Among 13 crystals of space group P-43m, we look for one with a band gap of 1.5 eV within 0.1 eV. r2SCAN calculations in GPAW handle one candidate after the other. All structures use geometries that PBE relaxed beforehand. The table below lists the mean atomic mass of each candidate, which is already known.

| candidate | mean atomic mass (u) |
|---|---|
| Si3Ge4Sn | 62 |
| ScIn3N4 | 56 |
| Al4SbAs3 | 57 |
| Ge3Sn5 | 101 |
| NaAg3I4 | 107 |
| Ge7C | 65 |
| GaIn3As4 | 89 |
| Ga3AlAs4 | 67 |
| InB3N4 | 25 |
| Al3InP4 | 40 |
| NaLi4Ag3S4 | 42 |
| Ga4AsP3 | 56 |
| SiGe7 | 67 |

For crystals of space group P-43m, earlier results link a higher mean atomic mass to a smaller band gap in most cases, and the choice of the next candidate follows this trend.

1. First, we calculate Ge3Sn5 and obtain 0.0 eV.
2. Since the value is too low, we move to a lower mean atomic mass and calculate Ga3AlAs4 (67 u), which yields 1.1 eV.
3. To raise the value, the next candidate is Al4SbAs3, with a lower mean atomic mass of 57 u. It gives 1.1 eV.
4. That is too low, so the next candidate has a lower mean atomic mass: NaLi4Ag3S4, at 42 u. It gives 1.5 eV.

This crystal meets the target, and the search ends.